### Determination of the pressure at which Al3Ga4As6P (R3m) attains a prescribed density

At which pressure does the density of Al3Ga4As6P (R3m) come to 4.786 g/cm³, within 0.020 g/cm³? Calculations with PBEsol, carried out in VASP 6.6.1, are used to answer this. Only the settings 0, 1.5, 3 and 6 GPa are available for the runs.

The first run, at 1.5 GPa, gives 4.536 g/cm³.

It is known that pressure raises the density. As the value so far is too low, the next setting lies on the side this indicates, and the run at 6 GPa gives 4.773 g/cm³.

This lies within the tolerance of the target value, and no further runs are needed.